What pressure brings YAl4BN6 (P3m1) to the wanted lattice parameter c

Problem: find the pressure for which the lattice parameter c of YAl4BN6 (P3m1) is 15.11 Å, within 0.01 Å. Method: calculations with PET-OMat-S, carried out in UPET. We are restricted to runs at 0, 3, 6 and 12 GPa.

A first run is made at 0 GPa, and it gives 15.36 Å.

The value so far is too high. Since pressure usually shortens the lattice parameters, the next setting to try is 3 GPa, which gives 15.29 Å.

A straight line through the last two runs reaches the target at about 10.7 GPa. The nearest available setting is 12 GPa, which gives 15.10 Å.

No more runs are needed, since this result is within the tolerance of the target.